For ReMoSe2S2 (P-6m2), the biaxial strain in the (0001) plane is sought that yields a volume per atom of 18.011 Å³, with a tolerance of 0.020 Å³. Answers are obtained from PBE+D3(BJ) calculations carried out with VASP. In the present work, only the settings -1, -0.5, 0, +0.5 and +1 % were accessible to calculation.

A first calculation is made at +1 %, giving 18.215 Å³. The value obtained so far is too high. Since stretching a crystal usually gives it more volume, the next run used 0 %, which gave 18.003 Å³. The result agrees with the target of 18.011 Å³ within the tolerance, which concludes the search.